## Screening gallium-doped crystals for a target value of maximum gap near the Fermi level

The task is to find one of 16 gallium-doped crystals whose maximum gap near the Fermi level is 4.71 eV, within 0.20 eV. The maximum gap near the Fermi level is obtained from calculations with r2SCAN in the unnamed plane-wave code, made for a single candidate at a time. The distance to the site's neighbours of each candidate is already known from earlier calculations and is listed in the following table.

| candidate | crystal structure | defect | mean distance to neighbours (Å) |
|---|---|---|---|
| Mg2SnSe3 | Immm | Ga-doped, cell of 30 atoms | 2.85 |
| ZnAg2GeTe4 | I-4 | Ga-doped, cell of 32 atoms | 2.63 |
| AlIn5AsP5 | P3m1 | Ga-doped, cell of 48 atoms | 2.46 |
| Al2O3 | R-3c | Ga-doped, cell of 40 atoms | 1.97 |
| Pb3O4 | Pbam | Ga-doped, cell of 28 atoms | 2.32 |
| CdAg2GeTe4 | I-42m | Ga-doped, cell of 32 atoms | 2.63 |
| Cd2SiGeO6 | R3 | Ga-doped, cell of 40 atoms | 1.98 |
| Mg2HfGeO6 | R3 | Ga-doped, cell of 40 atoms | 2.01 |
| Si7Ge | Pm | Ga-doped, cell of 32 atoms | 2.40 |
| ZnCdTe2 | P3m1 | Ga-doped, cell of 36 atoms | 2.82 |
| Zn2CdO3 | Cmc2_1 | Ga-doped, cell of 24 atoms | 1.88 |
| SiGe3O8 | C2/m | Ga-doped, cell of 48 atoms | 1.94 |
| ZrSiO4 | I4_1/a | Ga-doped, cell of 60 atoms | 1.84 |
| MgZn3Hg2S6 | Cm | Ga-doped, cell of 24 atoms | 2.32 |
| MgZn4O5 | R3m | Ga-doped, cell of 30 atoms | 1.88 |
| CdZnS2 | R3m | Ga-doped, cell of 32 atoms | 2.43 |

Earlier results for gallium-doped crystals show that those with a larger distance to the site's neighbours mostly have a smaller maximum gap near the Fermi level. This guides the choice among the candidates.

The first candidate is Ga-doped Mg2SnSe3, whose maximum gap near the Fermi level comes out as 0.79 eV.

This is too low, so a crystal with a smaller distance to the site's neighbours comes next: Ga-doped Mg2HfGeO6, whose distance to the site's neighbours is 2.01 Å. It gives 4.70 eV.

That agrees with 4.71 eV within the tolerance, so this crystal is the one we were looking for.